### MnFePt2 (Pmmm): adjusting strain along [010] under uniaxial stress to reach a target density

This search concerns MnFePt2 (Pmmm): which strain along [010] under uniaxial stress gives a density of 14.429 g/cm³, within 0.004 g/cm³? Each run is a MACE-MPA-0 calculation in MACE. The settings available for the runs are -1.6, -0.8, 0, +0.8 and +1.6 %, and no others.

First setting: -1.6 %. Result: 14.440 g/cm³. So far the result is too high. We know that stretching a crystal usually lowers its density, so the next run uses -0.8 %. It gives 14.429 g/cm³. That result is close enough to the target of 14.429 g/cm³, and we stop after two runs.